Here the question is at what strain along [001] under uniaxial stress the volume per atom of Mn6ZnGeC2 (P4/mmm) comes to 10.37 Å³ within 0.01 Å³, and it is answered by LDA calculations run in VASP. At 0, +0.5, +1 and +1.5 %, and at no other setting, runs could be performed.

Starting at 0 %, the calculation yields 10.34 Å³. So far the result is too low, and stretching a crystal usually gives it more volume. The search therefore moves to +1 %, where the value is 10.41 Å³. Joining the last two runs by a straight line gives an estimate of about +0.43 %, and the closest setting that can be used, +0.5 %, gives 10.37 Å³. This lies within the tolerance, so the search ends here.

Listed in the following table, in the order in which they were carried out, are all runs described above.

| strain (%) | volume per atom (Å³) |
|---|---|
| 0 | 10.34 |
| 1 | 10.41 |
| 0.5 | 10.37 |